## Search for the biaxial strain in the plane normal to [111] that gives PbTe (rock salt) the wanted pressure

Here the question is at what biaxial strain in the plane normal to [111] the pressure of PbTe (rock salt) comes to 0.75 GPa within 0.07 GPa, and it is answered by PBEsol calculations run in the unnamed code. At -2.5, -2.08, -1.67, -1.25, -0.83, -0.42, +0.42, +1.25, +1.67, +2.08 and +2.5 %, and at no other setting, runs could be performed.

The search begins at +0.42 %, where the result is -0.17 GPa. It is known that stretching a crystal lowers the pressure in it. With the current value too low, -2.08 % is chosen next and yields 0.90 GPa. A straight line through the last two runs reaches the target at about -1.73 %. The nearest available setting is -1.67 %, which gives 0.72 GPa. Since this is within the tolerance, no further runs are needed, and the search is complete after three runs.